At which share of Mo replaced by W does the mean nearest-neighbour distance of Mo3SeS5 (single layer) equal 2.4242 Å, within 0.0004 Å? PET-OMat-S calculations in UPET 0.3.1 are used to answer this. Runs are available at 0, 33.3, 66.7 and 100 % and at no intermediate or further settings.

Starting at 100 %, the calculated value is 2.4332 Å. The first run used a setting at one end of the available range, and the result was too high. Only settings on one side are therefore left, and 66.7 % was run next. It gave 2.4291 Å. A linear estimate based on the last two runs gives 27 %. This is rounded to the nearest available setting, 33.3 %, which gives 2.4260 Å. From the last two runs, a linear estimate gives roughly 14 %. The next run is therefore at 0 %, the nearest possible setting, and gives 2.4244 Å. The result is within the tolerance, which ends the search. In total, four runs were needed.